What we want is the biaxial strain in the (0001) plane at which CrFeNi2P2 (P-62m) has a mean nearest-neighbour distance of 2.2776 Å, give or take 0.0050 Å. To find it, we run PET-OMat-S calculations in UPET 0.3.1. Before guessing, remember that the setting can only be -3, -1.5, 0, +1.5 and +3 %, because those are the runs we are able to do.

Starting with 0 %, the result is 2.2518 Å. With the value too low, and given that stretching a crystal usually moves its atoms apart, the next setting to try is +3 %. It gives 2.3009 Å. Put a straight line through the last two results and it crosses the target around +1.6 %. The closest setting on offer is +1.5 %, which gives 2.2767 Å. So we are within the tolerance of the target and can stop here.